Search over biaxial strain in its plane for a given band gap of GeSnI4 (single layer)

The aim is to find the biaxial strain in its plane at which the band gap of GeSnI4 (single layer) reaches 1.871 eV, within 0.006 eV. This is determined from PBE calculations in VASP. No runs can be made at settings other than -1.5, -0.75, 0, +0.75 and +1.5 %.

A first run at -0.75 % yields 1.883 eV.

The result lies above the target. With only one run the trend is unknown, so +0.75 % is tried next and gives 1.826 eV.

Runs at -0.75 % and +0.75 % lie on either side of the target, so 0 % is tried in between, giving 1.853 eV.

Between -0.75 % and 0 % no further setting is available, and the target of 1.871 eV falls between their results. Neither is close enough. -0.75 % comes nearest with 1.883 eV. A linear estimate puts the target at roughly -0.45 %.